For NbN (NiAs type), I want to know at which thickness of a film with (10-10) faces the surface energy equals 2.75 J/m² to within 0.01 J/m². I run the unnamed code with r2SCAN+rVV10 at a series of settings to find out. My runs are restricted to 5.2, 7.8, 10.3 and 12.9 Å.

At 5.2 Å I get 2.69 J/m².

First run: extreme setting, value too low. Remaining settings lie on one side. Run at 10.3 Å gives 2.82 J/m².

Between 5.2 Å and 10.3 Å the value must pass the target, so I calculated at 7.8 Å next and got 2.75 J/m².

This is within the tolerance, so I stopped the search after three runs.